### How to pick, from films that contain arsenic, a crystal with a chosen ionisation energy

Using PBEsol in Quantum ESPRESSO 7.5, we calculate the ionisation energy of one candidate at a time, looking among 11 films that contain arsenic for one that gives 5.11 eV within 0.02 eV.

Before we start, it helps to look at the mean nearest-neighbour distance of each candidate, which is known from earlier calculations.

```json
[
  {"candidate": "AlIn2As3(100)", "crystal structure": "I-4m2", "film": "6.3 Å", "mean nearest-neighbour distance (Å)": 2.55},
  {"candidate": "Al7As5P2(110)", "crystal structure": "–", "film": "14 Å, P at the surface", "mean nearest-neighbour distance (Å)": 2.41},
  {"candidate": "Ga2AsN(11-20)", "crystal structure": "R3m", "film": "5.4 Å", "mean nearest-neighbour distance (Å)": 2.04},
  {"candidate": "Nb2AsP(010)", "crystal structure": "Imm2", "film": "3.4 Å", "mean nearest-neighbour distance (Å)": 2.43},
  {"candidate": "In4AsP2N(11-20)", "crystal structure": "R3m", "film": "4.0 Å", "mean nearest-neighbour distance (Å)": 2.34},
  {"candidate": "In5Sb2As3(11-20)", "crystal structure": "R3m", "film": "8.9 Å", "mean nearest-neighbour distance (Å)": 2.66},
  {"candidate": "Al3In2As3P2(11-20)", "crystal structure": "R3m", "film": "6.1 Å", "mean nearest-neighbour distance (Å)": 2.42},
  {"candidate": "Ga2In2SbAs3(010)", "crystal structure": "Cm", "film": "4.2 Å", "mean nearest-neighbour distance (Å)": 2.49},
  {"candidate": "AlAs(11-20)", "crystal structure": "wurtzite", "film": "18.0 Å", "mean nearest-neighbour distance (Å)": 2.44},
  {"candidate": "Al6SbAs3P2(10-10)", "crystal structure": "P31m", "film": "18.1 Å", "mean nearest-neighbour distance (Å)": 2.41},
  {"candidate": "GaInSbAs(11-20)", "crystal structure": "P3m1", "film": "8.6 Å", "mean nearest-neighbour distance (Å)": 2.53}
]
```

A useful pattern from earlier results: among films that contain arsenic, a larger mean nearest-neighbour distance mostly comes with a lower ionisation energy. We will use this as a guide. The first candidate is GaInSbAs(11-20), and its ionisation energy comes out as 4.91 eV. To bring the value up toward the target, we try Al6SbAs3P2(10-10), with a smaller mean nearest-neighbour distance of 2.41 Å. The result is 5.29 eV. If the mean nearest-neighbour distance and the result were linked by a straight line, the target would sit at about 2.47 Å. We choose Ga2In2SbAs3(010), whose mean nearest-neighbour distance of 2.49 Å is closest, and get 5.11 eV. We are now close enough to the target of 5.11 eV, and this crystal is the one we wanted.